Selection among crystals that contain scandium by refractive index at 589 nm

Among 13 crystals that contain scandium, one with a refractive index at 589 nm of 2.7 to within 0.1 is sought. Candidates are calculated one after another, using r2SCAN in VASP. For each candidate, the minimum direct gap from earlier calculations is given in the following table.

```
candidate,minimum direct gap (eV)
ScAg2SbS4 (P2/m),1.264
ScAg2AsS4 (P2/m),0.906
Sc2In2As3F3 (C2),0.593
ScB3N4 (P-43m),3.960
ScInAg2S4 (P2/m),1.814
LuScC3N6 (Cm),2.601
ScAgO2 (R-3m),3.230
ScN (zinc blende),2.812
ScAg2BiS4 (P2/m),1.639
Sc2In2P3F3 (C2),0.865
La2ScAlO6 (R-3),4.953
YScC3N6 (Cm),2.581
ScCuS2 (P-4m2),2.029
```

For crystals that contain scandium, earlier results indicate that the refractive index at 589 nm is mostly lower where the minimum direct gap is larger. This trend is used to select the next candidate.

The first candidate is ScAgO2, with a calculated refractive index at 589 nm of 2.5. With the value too low, the next choice is ScN, whose minimum direct gap of 2.812 eV is smaller. The calculation gives 2.7. The result agrees with the target of 2.7 within the tolerance, and this crystal is therefore the one that was sought.